At what thickness of a hydrogen-capped film with (110) faces does Si (diamond) reach an ionisation energy of 5.14 eV, within 0.01 eV? I addressed this with a series of HSE06 calculations in VASP. The structures used here had been relaxed with PBE in advance. Calculations can be carried out only at the following settings: 5.8, 9.7, 13.6 and 17.4 Å.

The initial calculation at 5.8 Å resulted in 5.32 eV. Starting from an extreme setting gave a value that was too high. With every remaining setting on one side, 13.6 Å was tried next, and the result was 5.07 eV. The target lies between the results at 5.8 Å and 13.6 Å, so I next ran at 9.7 Å, between the two, and obtained 5.13 eV. This is close enough to 5.14 eV to fall within the tolerance, so no further runs were needed.